**Finding the pressure that gives LiBiO3 (R-3c) a wanted volume per atom**

We look for the pressure that brings the volume per atom of LiBiO3 (R-3c) to 11.468 Å³, allowing a deviation of 0.030 Å³. The runs are PBEsol calculations carried out in the unnamed plane-wave code. Here the available settings are 0, 2.5, 5 and 7.5 GPa, and results exist for no others.

At 7.5 GPa, the first run gives a value of 11.287 Å³. The result up to now is too low. It is known that pressure lowers the volume per atom, so the setting should be changed in that sense, and we therefore try 2.5 GPa, obtaining 11.704 Å³.

On a straight line through the last two points, the target lies at about 5.3 GPa. The closest setting we can use is 5 GPa, and there the result is 11.485 Å³. With this result inside the tolerance, the search is finished.